I searched 13 crystals of four elements for an effective electron mass of 0.63 mₑ within 0.06 mₑ. The effective electron mass of each candidate was computed individually with PBE in CP2K 2026.2. The crystal structures were relaxed beforehand with a different method, LDA. Earlier calculations give the minimum direct gap for every candidate, as shown below.

```
candidate,structure,minimum direct gap (eV)
Al5SbAs3P,R3m,0.80
MgCdGe2O4,P4mm,1.08
Sr2NbAlO6,P4/mmm,1.16
BaSrTi2O6,P4/mmm,2.08
Ta2NbVO10,Pm,1.28
ZrTiSn2O6,P4mm,1.63
ZrTiMn2O6,R3,1.37
TiZnWO6,Cm,2.68
AlGa2InAs4,Cm,0.62
Al4GaInN6,P3m1,1.63
In2BAsP2,Imm2,0.73
Al3GaInN5,R3m,3.18
GaIn2AsP2,Imm2,0.70
```

Earlier results for crystals of four elements show that those with a larger minimum direct gap mostly have a larger effective electron mass, and I used this to guide the choice. A first calculation for ZrTiSn2O6 gave 0.91 mₑ. As the result was above the target, the next candidate needed a smaller minimum direct gap. Ta2NbVO10, with 1.28 eV, gave 0.67 mₑ. That places the crystal within the tolerance, and the search among the candidates ended there.